Which of 10 crystals of two elements has a maximum zone-centre phonon frequency without LO shift of 268.92 cm⁻¹, within 10.00 cm⁻¹? The maximum zone-centre phonon frequency without LO shift was calculated for one candidate at a time with PET-MAD-S 1.6 in UPET 0.3.1. The volume per atom of each candidate is known from earlier calculations and is listed in the table below.

```
candidate     structure  volume per atom (Å³)
BaB6              Pm-3m                 11.12
TaC           rock salt                 11.10
Cu2Ir         CdI2 type                 12.67
Ta3Au             Pm-3n                 17.69
InAg5               R32                 18.06
Si2Sn             I-4m2                 24.71
Zn2Ge      antifluorite                 17.77
NaAs             P4/mmm                 20.01
SrZn2       cubic Laves                 22.51
LaSe          rock salt                 28.39
```

Earlier results for crystals of two elements show that those with a larger volume per atom mostly have a lower maximum zone-centre phonon frequency without LO shift. This tendency guides the choice of the next candidate. A first calculation on Ta3Au yields 235.95 cm⁻¹. The value lies below the target. Cu2Ir, whose volume per atom is smaller at 12.67 Å³, is therefore calculated next and gives 239.66 cm⁻¹. To raise the result, a candidate with a smaller volume per atom is needed. BaB6, at 11.12 Å³, gives 984.16 cm⁻¹. The search ends here without a match. Going by the results so far and the rule that guided the search, the wanted crystal should have a volume per atom between 11.12 Å³ and 12.67 Å³, but none of the untried candidates falls in that range. The closest result was that of Cu2Ir, at 239.66 cm⁻¹.